Among 11 crystals of two elements, I searched for one with an effective hole mass of 0.234 mₑ, within 0.020 mₑ. The calculations used WC in Elk, one candidate per run. The geometries come from an earlier relaxation with PBEsol. That is not the method behind the values here.

I looked up the minimum direct gap for each candidate in earlier calculations. The table below lists them.

| candidate | structure | minimum direct gap (eV) |
|---|---|---|
| CdSe | zinc blende | 0.4 |
| Li2Se | antifluorite | 3.3 |
| GaP | R-3m | 1.1 |
| PbTe | rock salt | 0.6 |
| AlAs | zinc blende | 1.9 |
| HfO2 | fluorite | 3.7 |
| BaSe | rock salt | 2.1 |
| SiGe | wurtzite | 0.4 |
| SrTe | rock salt | 2.3 |
| TiO2 | fluorite | 1.8 |
| AgBr | rock salt | 2.5 |

The choice was guided by earlier results for crystals of two elements. In those, a larger minimum direct gap mostly came with a larger effective hole mass. I started with SiGe, which gives 0.169 mₑ. That is too low. So the next candidate has a larger minimum direct gap: PbTe, at 0.6 eV. It gives 0.099 mₑ. The rule of thumb doesn't hold for PbTe. Its result moved away from the target, so minimum direct gap is not the whole story. With the result below the target, we turn to a larger minimum direct gap. The candidate GaP has a minimum direct gap of 1.1 eV and gives 0.215 mₑ. That matches the target of 0.234 mₑ. The search ends with this crystal, after three runs.